The target is a density of 3.544 g/cm³ for Mg2SiO4 (spinel), with a tolerance of 0.007 g/cm³. We vary the biaxial strain in the (001) plane and compute each setting with PET-OMat-S in UPET. Runs are possible only at -3, -2, -1 and 0 %, and the search therefore stays within this set.

We begin with a run at −3 %. It gives 3.589 g/cm³. So far the value is too high. We know that stretching a crystal usually lowers its density. The next run therefore uses −2 % and returns 3.542 g/cm³. This is close enough to the target of 3.544 g/cm³, and the protocol ends after two runs.